### Screening of crystals that contain selenium for a target volume per atom

The search concerns which of 10 crystals that contain selenium has a volume per atom of 36.2 Å³ to within 0.6 Å³. Candidates are evaluated one by one using r2SCAN-L in VASP.

The table below lists the previously known mean atomic mass of each candidate.

| candidate | mean atomic mass (u) |
|---|---|
| CsLaSe2 (R-3m) | 107.44 |
| Sr2SeS (R-3m) | 71.57 |
| CdSe (zinc blende) | 95.69 |
| Ca2SeS (R-3m) | 47.80 |
| Mg2SeS (R-3m) | 39.91 |
| In2CuAsSe2 (I-4m2) | 87.67 |
| GaSe (I4/mmm) | 74.35 |
| CdAg2SnSe4 (I-42m) | 95.34 |
| Ba2SeS (R-3m) | 96.42 |
| GeSe2 (C222_1) | 76.86 |

In previous results for crystals that contain selenium, the mean atomic mass and the volume per atom tend to rise together, so a higher mean atomic mass is taken to indicate a larger volume per atom when candidates are selected.

Calculation of the first candidate, Sr2SeS, gives 28.9 Å³. The value falls short of the target, so a candidate with a higher mean atomic mass is chosen. For CdSe (95.69 u), 29.3 Å³ is obtained. A higher mean atomic mass is sought next because the value is too low, and CsLaSe2, with a mean atomic mass of 107.44 u, gives 36.1 Å³. The target of 36.2 Å³ is thus met by this crystal, and no further candidates were examined.